This search runs through 12 crystals that contain indium, one PBEsol calculation in VASP at a time, until a minimum direct gap of 2.00 eV, within 0.06 eV, turns up. Earlier work has calculated the formation energy for all candidates. The table lists them.

```
candidate   structure  formation energy (eV/atom)
YAlIn2N4          I-4                      -0.727
Al5InP6          Pmm2                      -0.506
AlGaInP3           Cm                      -0.370
Y2InN3          P-3m1                      -1.221
AlGaIn2N4         R3m                      -0.442
Be2InCuS4       I-42m                      -0.757
TaInSn2O6       Fm-3m                      -1.792
Ca3In2P4         Pnnm                      -0.836
Ga3InO6            Pc                      -1.828
LiInS2           R-3m                      -0.933
ScGaIn2As4       P3m1                      -0.341
ScIn3N4          P3m1                      -0.459
```

Earlier results for crystals that contain indium show that those with a higher formation energy mostly have a smaller minimum direct gap. This trend guides the choice of candidates.

We begin with Ca3In2P4, which gives 0.70 eV. The result falls short. The next candidate, Ga3InO6, has a lower formation energy of -1.828 eV/atom and yields 2.02 eV. The result meets the target of 2.00 eV, so this crystal is the answer.